# Setting the volume per atom of AgCl (rock salt) through the pressure

For AgCl (rock salt), a volume per atom of 20.1 Å³ is wanted, within 0.3 Å³. The pressure that gives it is found from r2SCAN calculations in the unnamed plane-wave code. Only the settings -1, 0, 1.8, 4.2, 9, 18, 30, 45 and 60 GPa are available for runs.

A first run at 0 GPa gives 21.3 Å³. 1.8 GPa is chosen next. The reason is that the current value is too high and pressure lowers the volume per atom. The run at 1.8 GPa gives 20.6 Å³. The last two runs are joined by a straight line. It meets the target at about 3.1 GPa. At 4.2 GPa, the nearest setting, 19.9 Å³ is found. The target of 20.1 Å³ is therefore reached within the tolerance. The search stops here.

The following table shows all runs described so far. Earlier runs are placed first.

| pressure (GPa) | volume per atom (Å³) |
|---|---|
| 0 | 21.3 |
| 1.8 | 20.6 |
| 4.2 | 19.9 |